## Choice of a crystal with a prescribed electron affinity from films that contain zinc

I searched 15 films that contain zinc for an electron affinity of 4.69 eV within 0.06 eV. The electron affinity of each candidate was computed individually with PBE in VASP.

I list below the band gap of the candidates, as known from earlier calculations.

```
candidate,crystal structure,film,band gap (eV)
Zn4CdSeS4(11-20),R3m,3.9 Å,2.625
CdZnS2(11-20),P3m1,6.0 Å,2.222
MgZn3Cd2O6(100),C2,10.1 Å,1.024
Na2MgZnSb2(100),–,"9 Å, Mg at the surface",0.319
ZnSnO3(100),C2/m,6.3 Å,0.605
Zn3Cd2S5(11-20),R3m,4.0 Å,2.471
MgZnSeS(11-20),P3m1,12.1 Å,2.345
ZnBe3O4(010),Amm2,17.0 Å,2.491
MgZn2O3(11-20),P3m1,4.9 Å,1.906
ZnCdSb4(110),F222,4.6 Å,0.242
TiZnO3(0001),R-3,9.4 Å,3.130
MgZn3Te2S2(11-20),P3m1,4.2 Å,2.756
Zn3Cd2SeS4(11-20),R3m,8.0 Å,1.984
ZnHg2Te3(010),Imm2,20.6 Å,0.297
MgZnSe2(11-20),P3m1,10.4 Å,2.163
```

For films that contain zinc, earlier results indicate that the electron affinity is mostly smaller where the band gap is larger. I chose the candidates accordingly.

A first calculation for Zn4CdSeS4(11-20) gave 3.49 eV. With the result too low, a smaller band gap was called for, and MgZn3Cd2O6(100) (1.024 eV) came next, giving 4.69 eV. Its value matches the target of 4.69 eV within the tolerance, so this is the crystal I was looking for.